Which of 14 crystals that contain bismuth has an effective hole mass of 0.61 mₑ, to within 0.02 mₑ? To answer this, candidates are calculated one after another with r2SCAN+rVV10 in the unnamed code. The table below lists the band gap of the candidates, taken from earlier calculations.

```
candidate       structure  band gap (eV)
Bi4Sb2Te8S           C2/m           0.42
Sr2Ca2BiSbO          I4mm           1.12
Ba2NbBiO6            Amm2           0.43
LaNiBi       half-Heusler           0.50
LiWBiO6              Imma           1.89
TaPb2BiO6            Amm2           1.78
NbSn2BiO6            Amm2           2.63
Bi2Te3               R-3m           0.67
SnBiSbTe4            R-3m           0.54
Al2Bi2Te3S3            Pm           0.66
GeBi3SbTe7           P3m1           0.65
LaBiS2O            P4/nmm           1.09
Bi3SbTe5Se             Cm           0.51
SnBiSbTe4            C2/m           0.54
```

The choice of candidates is guided by earlier results for crystals that contain bismuth, in which a larger band gap mostly accompanies a larger effective hole mass.

The first candidate is SnBiSbTe4 (C2/m), with a calculated effective hole mass of 0.15 mₑ.

Since the result is too low, the search moves to a larger band gap. The candidate Bi2Te3, whose band gap is 0.67 eV, gives 0.16 mₑ.

The value is below the target. A larger band gap is therefore sought, and LaBiS2O (1.09 eV) is calculated next, giving 0.24 mₑ.

As the result falls short of the target, the next candidate should have a larger band gap. Sr2Ca2BiSbO, at 1.12 eV, is chosen and yields 0.27 mₑ.

This is too low, so a crystal with a larger band gap is taken next. The choice is TaPb2BiO6, with a band gap of 1.78 eV, and it gives 0.62 mₑ.

The calculation for TaPb2BiO6 gives 0.62 mₑ, which meets the target. The search thus ends after five runs.